The question here is what biaxial strain in the (001) plane brings the Fermi velocity of CoNiPt (Imm2) to 3.09 ×10⁵ m/s, to within 0.01 ×10⁵ m/s. Calculations with PBE in Quantum ESPRESSO answer it. For this check, the available settings are -2, -1, 0, +1 and +2 %, so the answer has to come from one of those.

The first calculation, at −2 %, gives 3.28 ×10⁵ m/s.

The value from the first run is too high, and that run used the end setting of the range. So the only settings worth trying are on the opposite side. With −1 % the result is 3.26 ×10⁵ m/s.

Still short of the target in the right direction, so I continued to 0 % and got 3.22 ×10⁵ m/s.

The value is closer but not there yet, so +1 % is next. It gives 3.16 ×10⁵ m/s.

The last two runs, joined by a straight line, hit the target at roughly +2.2 %. +2 % is the nearest setting I can use, and it gives 3.09 ×10⁵ m/s.

Close enough to the target of 3.09 ×10⁵ m/s. Done after five runs.

A summary of each run follows, listed in the order it was done.

| strain (%) | mean Fermi velocity (×10⁵ m/s) |
|---|---|
| −2 | 3.28 |
| −1 | 3.26 |
| 0 | 3.22 |
| 1 | 3.16 |
| 2 | 3.09 |